This memo describes a search for the biaxial strain in its plane at which Sb2SeS2 (single layer) has a band gap of 0.98 eV, with a tolerance of 0.01 eV. The calculations use PBEsol in PySCF. Structural relaxation was carried out in advance with r2SCAN, not with the method used for the values reported here. Only the following settings can be evaluated: -1.5, 0, +1.5 and +3 %.

At 0 %, the initial run gives 0.90 eV. Since the result falls short of the target and the direction is not yet known, a further run is made at +3 %, giving 0.80 eV. A straight line through the last two runs reaches the target at about −2.4 %. The nearest available setting is −1.5 %, which gives 0.98 eV. The result is close enough to the target, and the search stops after three runs.